## Tuning the density of Sc2Se3 (Pnma) by biaxial strain in the (001) plane

Using SevenNet-0 in SevenNet, we looked for the biaxial strain in the (001) plane at which the density of Sc2Se3 (Pnma) comes to 4.96 g/cm³, allowing a deviation of 0.01 g/cm³. Calculations are available only at 0, +1.5, +3 and +4.5 %, so the answer is limited to these settings.

Starting at 0 %, we obtain 5.06 g/cm³. Given that stretching a crystal usually lowers its density, a value that is too high points toward +1.5 %, and the run there gave 5.02 g/cm³.

The change was in the right direction but too small, and the next run, at +3 %, goes further. It gives 4.96 g/cm³. That is close enough to the target, 4.96 g/cm³, and the search stops here after three runs.